This problem asks for the biaxial strain in the (001) plane that brings the minimum direct gap of NaLiIn4Ag2S8 (C2) to 1.003 eV, within 0.010 eV. Each run is a PBEsol calculation in the unnamed plane-wave code. Calculations can be carried out only at the following settings: 0, +1.5, +3 and +4.5 %.

Starting at 0 %, the calculation gives 1.098 eV. The first run, at the extreme setting, gave a value that was too high, which leaves only one direction open. The run at +1.5 % comes next and yields 1.075 eV. Since the last step went the right way but fell short, the next run is at +4.5 %. It yields 0.885 eV. Drawing a straight line through the last two points puts the target near +2.6 %. The next run is therefore made at +3 %, the nearest available setting, and gives 1.001 eV. The target is thus met within the tolerance, and the search concludes after four runs.